Finding the biaxial strain in the (10-10) plane that gives CoCu (WC type) a chosen volume per atom

At what biaxial strain in the (10-10) plane does the volume per atom of CoCu (WC type) reach 10.55 Å³, within 0.02 Å³? Calculations with LDA in VASP answer this. The available settings are 0, +0.75, +1.5 and +2.25 %. No others can be computed.

The first setting tried is +2.25 %. It yields 10.77 Å³. The value so far is too high. Since stretching a crystal usually gives it more volume, the next setting is +1.5 %. It gives 10.68 Å³. A linear estimate from the last two points gives about +0.42 %. We run the closest available setting, +0.75 %, and get 10.59 Å³. The last step went the right way, but not far enough. We go further, to 0 %, and get 10.50 Å³. Result of the search: no setting fits. 10.55 Å³ sits between the values for the neighbours 0 % and +0.75 %, and both are too far off. The nearer is +0.75 %, at 10.59 Å³. Joining the two results by a straight line gives about +0.42 %.